For W2MoO9 (Cmmm), the aim is a minimum direct gap of 1.11 eV, within 0.01 eV, by adjusting the biaxial strain in the (001) plane. Each run is calculated with PBEsol in CP2K. All structures used here had previously been relaxed with r2SCAN. No settings other than -2.25, -1.5, -0.75 and 0 % were accessible to the calculations.

A first calculation at 0 % gives 0.99 eV. The value from the first run, made at an extreme setting, lies below the target. With the search thus confined to one side, −1.5 % follows and gives 1.07 eV. A straight line through the last two runs reaches the target at about −2.25 %. The nearest available setting, −2.25 %, gives 1.11 eV. With this value inside the tolerance, no further runs are needed.